Sought: the strain along [001] under uniaxial stress that gives GeSnO4 (I-4m2) a mean nearest-neighbour distance of 1.9518 Å, within 0.0005 Å. All runs were made with PBE+D3(BJ) in CP2K. No settings other than -1.2, 0, +1.2 and +2.4 % were considered in the calculations.

The value obtained in the first run, at 0 %, is 1.9482 Å. The next run used +2.4 %, which gave 1.9557 Å. This setting was chosen on the side indicated by physics, since stretching a crystal usually moves its atoms apart and the preceding value was too low. The target is estimated at about +1.2 % by a straight line through the two latest runs. The nearest setting that can be used is +1.2 %, and it gives 1.9519 Å. The target 1.9518 Å is thereby reached within the tolerance, and no further runs were made.